Search over the pressure for a specified volume per atom in SiO2 (P4_12_12)

The aim here is to find the pressure at which SiO2 (P4_12_12) has a volume per atom of 12.584 Å³, within 0.200 Å³, using PBEsol calculations in VASP. The permitted settings are fixed at 0, 1.5, 3 and 6 GPa, and no other values can be requested.

At 0 GPa, the initial run yields 14.927 Å³.
At this point the result is too high. It is known that pressure lowers the volume per atom, so the search moves to 3 GPa, obtaining 12.571 Å³.
As this falls within the tolerance, the search is complete after two runs.
Between the runs made, the value of 12.584 Å³ itself would be reached at approximately 2.98 GPa.